Strain along [010] under uniaxial stress needed for a given transverse strain in Ni3B (Pnma)

Which strain along [010] under uniaxial stress gives Ni3B (Pnma) a transverse strain of 0.4 %, within 0.1 %? Runs with PBEsol in VASP 6.6.1 settle it. The available settings are -2.4, -1.2, +1.2 and +2.4 %, and no others can be run.

A run at +2.4 % yields -0.8 %.

The current value is too low. It is known that a crystal that is stretched in one direction usually shrinks across it. This points to -1.2 %, and the run there gives 0.4 %.

That result is close enough to 0.4 %. The search stops after two runs.